Calculations with PBE+D3(BJ) in CP2K are used to answer one question: at which pressure does Zn4TeS3 (Cm) reach a mean nearest-neighbour distance of 2.3182 Å, within 0.0040 Å? The choice is restricted. Runs are possible at 0, 4, 6 and 8 GPa, and not at values in between.

A first calculation at 4 GPa gives 2.3339 Å. Here the result is too high. Since pressure usually brings the atoms closer together, we can tell where to look rather than guess. The next run uses 8 GPa, and it yields 2.3020 Å. Following the straight line through the last two runs leads to about 6.0 GPa. So the next run is at 6 GPa, which yields 2.3173 Å. This is within the tolerance of the target, so the search ends after three runs.

All runs mentioned above are shown in the table below. Their order follows the order of the work.

| pressure (GPa) | mean nearest-neighbour distance (Å) |
|---|---|
| 4 | 2.3339 |
| 8 | 2.3020 |
| 6 | 2.3173 |